Among 10 crystals of space group R-3, we looked for a Debye temperature of 170.6 K, within 20.0 K. The Debye temperature was computed with PBE in CP2K for one candidate at a time. For each candidate, the table gives the known mean atomic mass.

| candidate | mean atomic mass (u) |
|---|---|
| MgTiO3 | 24.0 |
| SnPb6Te7 | 161.1 |
| SnPb6Se7 | 136.8 |
| Li6MoO6 | 18.0 |
| Lu2O3 | 79.6 |
| SiSn3O8 | 42.7 |
| MgSnO3 | 38.2 |
| Ge | 72.6 |
| LaScB2O6 | 30.1 |
| Al2O3 | 20.4 |

Among crystals of space group R-3, a higher mean atomic mass mostly goes with a lower Debye temperature, according to earlier results. This trend guided the search.

For SnPb6Se7, the first candidate, the Debye temperature is 207.3 K. The value is too high. The next candidate, SnPb6Te7, has a higher mean atomic mass of 161.1 u and gives 183.3 K. Its value matches 170.6 K within the tolerance, so this crystal is the one we looked for.